To find a crystal with a band gap of 1.1 eV (tolerance 0.2 eV) among 14 crystals of space group R-3, we calculated candidates individually with HSE03 in VASP 6.6.1. The crystal structures used here had previously been relaxed with PBEsol.

Known values of the mean atomic mass for all candidates are given in the following table.

| candidate | mean atomic mass (u) |
|---|---|
| AlInB2O6 | 25.9 |
| SnPb6Te7 | 161.1 |
| Li3SbS3 | 34.1 |
| MgTiO3 | 24.0 |
| Li3SbSe3 | 54.2 |
| Sc3GaO6 | 30.1 |
| MgHfB2O6 | 32.0 |
| YAl3O6 | 26.6 |
| Ba2TaSbO6 | 67.3 |
| Na2TaNbO6 | 41.6 |
| ScGaO3 | 32.5 |
| Ba2LaTaO6 | 69.1 |
| Al3GaO6 | 24.7 |
| SnPb6S7 | 113.3 |

Guided by earlier results for crystals of space group R-3, candidates were chosen on the basis that a higher mean atomic mass mostly goes with a smaller band gap among them. With YAl3O6 as the first candidate, the band gap is 6.5 eV. With the value above the target, we turned to SnPb6S7, whose mean atomic mass is higher at 113.3 u, giving 0.3 eV. With the value below the target, we turned to Ba2LaTaO6, whose mean atomic mass is lower at 69.1 u, giving 4.9 eV. With the results in hand and the search rule applied, the wanted crystal is expected to have a mean atomic mass between 69.1 u and 113.3 u. Among the candidates not yet tried, none lies in that range, and the search therefore ends here. The closest value was found for SnPb6S7, namely 0.3 eV.